Problem: from 9 crystals that contain sulfur, find a crystal with a Debye temperature of 323.60 K (tolerance 6.00 K). The Debye temperature is computed with PBEsol in the unnamed plane-wave code for one candidate at a time.

The mean atomic mass of each candidate is known beforehand. The values are:

| candidate | structure | mean atomic mass (u) |
|---|---|---|
| AlGaS5 | I-4 | 37 |
| Mg2SeS | R-3m | 40 |
| Sn2TeS3 | R-3m | 77 |
| Zn5Se2S3 | I-4m2 | 58 |
| Zn2Hg2TeSe2S | P3m1 | 106 |
| Na3Y3Se5S | Cm | 64 |
| Ge4Te2SeS | P2/m | 82 |
| Zn4Te2SeS | P2/m | 78 |
| KMg2GaS4 | I-42m | 36 |

For crystals that contain sulfur, earlier results suggest that a higher mean atomic mass usually comes with a lower Debye temperature, so the choice follows that trend.

We start with Mg2SeS, which gives 460.95 K. The result is above the target. The next candidate should have a higher mean atomic mass, and Ge4Te2SeS (mean atomic mass 82 u) gives 323.96 K. This matches the target of 323.60 K within the tolerance. The crystal sought has been found.